Finding the biaxial strain in the (100) plane that gives TaNbMo2P4 (Imm2) a chosen density

The biaxial strain in the (100) plane is varied for TaNbMo2P4 (Imm2). The aim is a density of 8.11 g/cm³, with a tolerance of 0.01 g/cm³. VASP computes each run with PBE. The available settings are -1.6, -0.8, 0, +0.8 and +1.6 %. No others can be used.

First run: at 0 %, the value is 8.04 g/cm³. The value so far is too low. We know that stretching a crystal usually lowers its density. The next setting is therefore -0.8 %. It gives 8.11 g/cm³. That lies within the tolerance. The search took two runs.